There are 11 crystals that contain yttrium to choose from. The aim is an effective hole mass of 0.62 mₑ, within 0.02 mₑ. Candidates are calculated one after the other with MS2 in VASP. The band gap of every candidate is known from earlier calculations. It is shown below.

```
candidate                 band gap (eV)
Y2ScInN4 (I-4m2)                  0.977
CsYS2 (R-3m)                      2.531
Y2AlInN4 (I-4m2)                  1.748
LaYO3 (R-3c)                      4.728
Y2Tl2S3O (Pm)                     1.490
YScAlN3 (C2/m)                    0.620
Y2GaInN4 (I-4m2)                  1.650
YAlO3 (cubic perovskite)          3.189
YAlInN3 (C2/m)                    1.655
YVO4 (I4_1/amd)                   3.132
LuYO3 (P3m1)                      4.649
```

Within crystals that contain yttrium, crystals with a larger band gap mostly show a larger effective hole mass. This comes from earlier results. It guides which candidate we try. The first candidate is Y2ScInN4. Its effective hole mass comes out at 0.51 mₑ. The value is too low. We therefore choose a crystal with a larger band gap. That crystal is Y2Tl2S3O, with 1.490 eV. It gives 0.45 mₑ. The value for Y2Tl2S3O went away from the target. This contradicts the rule of thumb. The band gap is only part of the picture. The search goes on from here. Since the result is too low, the next candidate has a larger band gap. It is YAlInN3, whose band gap is 1.655 eV. The calculation gives 0.63 mₑ. This value is close enough to 0.62 mₑ. The search is complete after three runs.